Which biaxial strain in the (001) plane brings the in-plane stress of Mo2N (I4_1/amd) to 11.6 GPa, within 1.0 GPa, can be answered with PBEsol calculations in VASP, and that is what was done here. The calculations can only be done at -3, -1.5, +1.5 and +3 %, not at values in between.

Starting at +1.5 %, the calculation yields 7.3 GPa.
The value so far is too low, and since more stretching needs more tensile stress, the next setting to try is +3 %, which gives 14.0 GPa.
Since +1.5 % and +3 % are neighbours and their results fall on either side of 11.6 GPa, there is no setting left between them to try. Neither is within the tolerance, so the best we can report is +3 % with 14.0 GPa, along with a linear estimate of about +2.5 % for where the target would be reached.